### Choice of the pressure for a given volume per atom of HfN (rock salt)

The aim is to find the pressure at which HfN (rock salt) has a volume per atom of 11.65 Å³, to within 0.01 Å³. Calculations use PBE in Quantum ESPRESSO. Only the settings 0, 1.5, 3 and 4.5 GPa can be used.

The search begins at 3 GPa, which gives 11.60 Å³. So far the value is too low. We know that pressure lowers the volume per atom. The search therefore moves to 1.5 GPa and obtains 11.66 Å³. This value is within the tolerance of the target. The search took two runs in total.